## Finding the biaxial strain in the (0001) plane that gives ZnCdSeS (P3m1) a desired in-plane stress

This section seeks the biaxial strain in the (0001) plane at which ZnCdSeS (P3m1) attains an in-plane stress of 1.005 GPa, to within 0.100 GPa, using PBEsol as implemented in SIESTA. Calculations are available only at -1, -0.5, +0.5 and +1 %, so the answer can be given only in terms of these settings.

The first run, at -1 %, gives -1.025 GPa. The value obtained so far is too low, and since more stretching needs more tensile stress, the next run was placed at +0.5 %, which gave 0.499 GPa.

A straight line through the last two runs reaches the target at about +1.00 %. The nearest available setting is +1 %, which gives 1.010 GPa. Since this agrees with the target of 1.005 GPa within the tolerance, no further runs are needed.